## Step by step: choosing the thickness of a film with (11-20) faces for a wanted electron affinity in Hg2SeS (P3m1)

In this example we wanted to know at which thickness of a film with (11-20) faces the electron affinity of Hg2SeS (P3m1) reached 4.54 eV, within 0.03 eV. We answered this with r2SCAN calculations in VASP 6.6.1. We restricted ourselves to 4.2, 6.4, 8.5 and 10.6 Å, because no calculations could be carried out at any other setting.

We began with a run at 10.6 Å, which gave 4.91 eV. We had started at one end of the range, and the result there was already too high. Because no setting lay further out on that side, the search could only continue in the other direction. The next run used 6.4 Å and returned 4.52 eV. That result fell within the tolerance of the target, and we ended the search after two runs.